This search looks for the biaxial strain in the (001) plane that brings the minimum direct gap of Cs2SnCl6 (Fm-3m) to 2.526 eV, within 0.010 eV, using PBEsol in GPAW 26.7.0. Calculations are available at -3, -2, -1 and 0 % and at no other settings.

At 0 % the result is 2.593 eV. The first run used an extreme setting and gave a value that is too high, so only settings on one side remain. Next is −2 %, which gives 2.467 eV.

A straight line through the last two runs reaches the target at about −1.1 %. The nearest available setting is −1 %, which gives 2.532 eV. Target reached within the tolerance after three runs, so no further runs are needed.